Here the goal is a volume per atom of 23.774 Å³, to within 0.500 Å³, and the candidates are 12 crystals that contain iron. Using SevenNet-l3i5 in SevenNet 0.13.0, we calculate them one at a time.

Here is the known mean atomic mass for each candidate:

| candidate | structure | mean atomic mass (u) |
|---|---|---|
| FeCu2SnSe4 | I-42m | 77.2 |
| Mg2FeNiF8 | Immm | 26.3 |
| Ti2FeNiO6 | R3 | 30.6 |
| AlFeBi2O6 | P4/mmm | 59.7 |
| MnFe2PdB2 | Cmm2 | 49.1 |
| FePt3 | Pmmm | 160.3 |
| GaFe6Sn | P-6m2 | 65.4 |
| FeNi3B2 | Fmm2 | 42.3 |
| Y4MgScFe2 | R-3m | 67.1 |
| MnGa2FeF10 | C2/m | 31.4 |
| MnFeNi9Pt | Amm2 | 69.5 |
| Fe3Co10Ni | P3m1 | 58.3 |

Previous results give us a rule of thumb for crystals that contain iron. When their mean atomic mass is higher, their volume per atom is mostly larger too, and this guides the choice.

Our first calculation, for Fe3Co10Ni, gives 10.373 Å³. That is too low, so the next pick has a higher mean atomic mass: FeCu2SnSe4, at 77.2 u. It gives 23.501 Å³. That matches the target of 23.774 Å³, so this crystal is the one the search was after.